Choice of pressure for a set density of GeTe (R3m)

Which pressure gives GeTe (R3m) a density of 6.5 g/cm³? The tolerance is 0.1 g/cm³. Runs with PBE in GPAW 26.7.0 settle this. Only the settings 0, 1, 2 and 4 GPa are available for runs.

A first calculation at 1 GPa yields 6.1 g/cm³. The result up to now is too low. The relevant fact is that pressure raises the density. This points toward 2 GPa. At 2 GPa the value is 6.3 g/cm³. The last step fell short. Going on to 4 GPa gives 6.5 g/cm³. With 6.5 g/cm³, the run at 4 GPa lies within the tolerance. The search is complete after three runs.